We have 11 crystals that contain rubidium and want one whose formation energy is −2.8279 eV/atom, plus or minus 0.1000 eV/atom. One candidate at a time, we calculate it with PET-MAD-S 1.6 in UPET.

The table below lists the volume per atom for every candidate, taken from earlier calculations.

```
candidate                  volume per atom (Å³)
Rb5CuSe3 (P-62m)                          40.07
RbYCdAs2 (Cmc2_1)                         27.60
RbK3F4 (Cmmm)                             19.69
RbLuF4 (R-3m)                             16.31
Rb2AgPdF6 (I4/mmm)                        16.25
CsRbAgSbI6 (P4mm)                         43.83
RbMgF3 (cubic perovskite)                 13.34
Rb2CuBiCl6 (P4/mmm)                       29.26
Rb5AgSe3 (P-62m)                          40.84
RbKAs2F12 (P-1)                           14.37
CsRbSnF6 (P3m1)                           18.05
```

Earlier results for crystals that contain rubidium show that those with a larger volume per atom mostly have a higher formation energy. That gives us a way to choose the next candidate.

So we try RbMgF3 first, and the formation energy is −3.5665 eV/atom.

We're under the target, so the next candidate should have a larger volume per atom. RbK3F4 has 19.69 Å³, and it comes out at −2.9437 eV/atom.

The result is below the target, so we pick a crystal with a larger volume per atom, namely RbYCdAs2 at 27.60 Å³, and get −0.8737 eV/atom.

So where does that leave us? Going by the results so far and the rule we used to steer the search, the crystal we want should have a volume per atom somewhere between 19.69 Å³ and 27.60 Å³. None of the candidates we haven't tried yet falls in that window. The closest we got was RbK3F4, at −2.9437 eV/atom, so after three runs this is where the search ends without a match.